### Lattice parameter c of SiS2 (I-42d) as a function of share of S replaced by Se

The aim is to establish the share of S replaced by Se for which the lattice parameter c of SiS2 (I-42d) lies within 0.020 Å of 9.216 Å. To this end, runs at several settings were made with PBE in GPAW. The available settings are restricted to 0, 25, 50, 75 and 100 %, and no intermediate values can be computed.

The search begins at 0 %, where the value obtained is 8.727 Å. The search began at a setting at the edge of the range, where the value proved too low. This leaves settings on a single side, of which 25 % comes next. Its result is 8.847 Å. Since the last result approached the target without reaching it, the setting is moved further on, to 75 %, yielding 9.091 Å. Proceeding further in the same direction, the next run is made at 100 %. It gives 9.215 Å. This result agrees with the target of 9.216 Å within the tolerance, and the search ends after four runs.